Selection from crystals of three elements by density

Which of 16 crystals of three elements has a density of 11.02 g/cm³, within 0.30 g/cm³, is examined here with r2SCAN in VASP, the density being calculated for one candidate at a time.

The table below lists the known mean atomic mass of each candidate.

```
candidate,mean atomic mass (u)
Ti3WSi4 (Pmm2),55
Ta6NbC7 (Immm),90
Mg4Ta2O9 (P-3c1),40
LaLuO3 (cubic perovskite),72
WMo3N4 (Fmm2),66
MgZn2Te3 (Cm),90
AgPd2Sn (Heusler),110
Cr3Mo3Ge2 (R32),74
TlSiP (R3m),88
CoCuSn2 (P-3m1),90
CoPdSi4 (P4/mmm),46
MgZn3O4 (I-42m),36
Ge3Sn2Pb3 (P3m1),135
Al5AuS8 (F-43m),42
Mg3CdCu8 (P-4m2),58
Ta3WC4 (C2/c),97
```

Among crystals of three elements, a higher mean atomic mass has been found in earlier results to go mostly with a higher density, and the selection was guided accordingly.

The search is begun with CoCuSn2, giving 8.49 g/cm³.

To raise the result, a crystal with a higher mean atomic mass is selected: AgPd2Sn (110 u). Its calculation yields 10.88 g/cm³.

This crystal meets the target within the tolerance and is thus the one being looked for.